Candidates from crystals that contain bismuth with a required formation energy

We look for a crystal among 9 crystals that contain bismuth whose formation energy is −1.98 eV/atom, to within 0.09 eV/atom. Each candidate is calculated in turn with PBE, using VASP 6.6.1. To guide the choice, the table below gives the known mean atomic mass of every candidate.

```
candidate  structure  mean atomic mass (u)
Ca2Bi2O5      P2_1/c                 64.23
NaZr2BiO6       P4mm                 51.04
TaCd2BiO6        R-3                 71.07
MgScBiSb      P4/nmm                100.00
KYTaBiO6        P4mm                 61.39
ZrVBi3Sb        Pnnm                148.48
TiFeBi2O6       Amm2                 61.77
LiBeBi        P4/nmm                 74.98
Pb4Bi2O9       P-3m1                 92.72
```

For crystals that contain bismuth, previous results indicate that the formation energy is mostly higher where the mean atomic mass is higher. This trend is used to choose candidates. We start with Pb4Bi2O9, which gives −0.91 eV/atom. This is too high, so a crystal with a lower mean atomic mass is next: KYTaBiO6, whose mean atomic mass is 61.39 u. It gives −2.37 eV/atom. Following a straight line through the last two results, the target should lie near a mean atomic mass of 69.76 u. The closest remaining candidate, TaCd2BiO6 at 71.07 u, gives −1.71 eV/atom. A straight line through the last two results places the target at a mean atomic mass of about 67.11 u. The closest remaining candidate is Ca2Bi2O5 (64.23 u), which gives −1.98 eV/atom. This crystal is the one sought, and the search ends with four runs in total.